### Finding a target density of states near the Fermi level among crystals that contain silicon

This search covers 10 crystals that contain silicon. The target is a density of states near the Fermi level of 3.35 states/eV per atom, within 0.01 states/eV per atom. We run revPBE in ABINIT for one candidate at a time. The structures used here come from an earlier relaxation with PBE, which is another method. Below is the mean atomic mass of each candidate. These values are already known.

```
candidate	structure	mean atomic mass (u)
CaSi	zinc blende	34.08
SiGe2Pb	R3m	95.14
ZrHfSi2	Pmmm	81.47
BaSi2	I4_1/amd	64.50
PtSi	Pnma	111.58
Si2Pb	C2/m	87.79
ZrTaSi2	Pmmm	82.09
SiGe3Pb2	P3m1	110.06
Mo6SiAs	Pm-3	84.84
SiSn	P-3m1	73.40
```

Which candidate comes next? For crystals that contain silicon, earlier results help. A higher mean atomic mass there mostly means a lower density of states near the Fermi level. The search begins with SiGe2Pb, which gives 0.16 states/eV per atom. The value is below the target. So the next crystal should have a lower mean atomic mass. CaSi has 34.08 u, and it gives 3.35 states/eV per atom. This matches the target of 3.35 states/eV per atom. The search ends here.